We have 8 crystals that contain selenium and want one with a band gap of 3.2 eV, give or take 0.1 eV. The band gap is calculated with PBE+SOC, using SIESTA 5.4.2, for one crystal at a time. Keep in mind that the structures were not relaxed with the same method: the relaxation was done with PBEsol. The mean atomic mass of all candidates is known beforehand and is given in the table.

| candidate | structure | mean atomic mass (u) |
|---|---|---|
| CdSnSe2 | R3m | 97 |
| HgCdSe2 | P3m1 | 118 |
| Ga4SeS3 | Pm | 57 |
| GaCuTeSe | Cm | 85 |
| Li2Se | antifluorite | 31 |
| Zn4Se3S | P4/mmm | 66 |
| ZnCdSe2 | P3m1 | 84 |
| Cd3SeS2 | P2/m | 80 |

We can use what is known about crystals that contain selenium. In earlier results, those with a higher mean atomic mass mostly had a smaller band gap, and we choose the next candidate accordingly. The search starts at CdSnSe2, and the band gap we obtain is 0.6 eV. We fell short, so next comes Li2Se, whose mean atomic mass of 31 u is lower. Its result is 3.2 eV. That is within the tolerance, so this crystal is the one we wanted.